Strain along [100] under uniaxial stress required for a target maximum atomic spin moment in Co3Cu3Sn2 (Pmm2)

Target: a maximum atomic spin moment of 1.074 μB for Co3Cu3Sn2 (Pmm2), to within 0.006 μB. Variable: strain along [100] under uniaxial stress. Calculations: PBEsol, GPAW. Calculations are available only at -2.4, -1.2, 0, +1.2 and +2.4 %.

Starting at -1.2 %, the value obtained is 0.994 μB.
The result lies below the target. To find out which way the value moves, a run at +1.2 % is made, giving 1.049 μB.
By a linear estimate from the two latest runs, the target lies at about +2.3 %. The run is made at +2.4 %, the nearest possible setting, and gives 1.074 μB.
The deviation from the target 1.074 μB is within the tolerance, so the search stops here.